Which of the crystals that contain platinum has the wanted formation energy

We have 8 crystals that contain platinum and want one whose formation energy is -0.8727 eV/atom, plus or minus 0.0200 eV/atom. One candidate at a time, we calculate it with PBEsol in GPAW 26.7.0.

So before starting, here is the volume per atom of each candidate, as found in earlier calculations.

| candidate | volume per atom (Å³) |
|---|---|
| CoPt (R-3m) | 13.112 |
| BaPtSn (P-6m2) | 28.842 |
| LuY3Pt4Sb4 (P-43m) | 22.934 |
| Na2PtS2 (Immm) | 19.719 |
| PtSi (CsCl type) | 14.183 |
| Ti4PdPt3Si2Sn2 (Cmm2) | 17.941 |
| ZrHfAlPt (F-43m) | 17.627 |
| PdPt5SiGe2 (Amm2) | 14.858 |

The choice is guided by earlier results for crystals that contain platinum, in which a larger volume per atom mostly came with a lower formation energy.

So we try PtSi first, and the formation energy is -0.2788 eV/atom. Since that's too high, we look for a larger volume per atom. For LuY3Pt4Sb4 the volume per atom is 22.934 Å³, and the result is -1.2187 eV/atom. Fitting a straight line through the last two results gives a volume per atom near 19.713 Å³. We pick Na2PtS2, at 19.719 Å³, the nearest one left, and get -0.8708 eV/atom. So this crystal is the match, and the search ends after three runs.